For V2CuS4 (spinel) I looked for the pressure that gives a lattice parameter a of 9.8681 Å, accepting a deviation of up to 0.0100 Å. The calculations were done with PET-OMat-S in UPET 0.3.1. Only the following settings can be run: 0, 1.5, 3, 4.5 and 6 GPa.

Starting point: 6 GPa, with a result of 9.6518 Å. The value so far is too low. Since pressure usually shortens the lattice parameters, I moved to 3 GPa, which gave 9.7613 Å. From the last two runs, a linear estimate points to about 0.1 GPa, so I chose 0 GPa as the nearest available setting. It gives 9.8689 Å. The result is within tolerance of the target, so no further runs are needed. Total: three runs.